We want to know the strain along [100] under uniaxial stress at which NiPt3Si3Ge (Pm) has a transverse strain of 0.4 %, to within 0.1 %. The runs below were done with MACE-MPA-0 in MACE. Results can be looked up for the settings -2, -1, +1 and +2 %, but not for any intermediate setting.

The first run, at +1 %, gives -0.4 %.

At this point the result is too low. It is known that a crystal that is stretched in one direction usually shrinks across it. The search therefore continues with -1 %, and the value becomes 0.4 %. This meets the target within the tolerance. In total the search took two runs.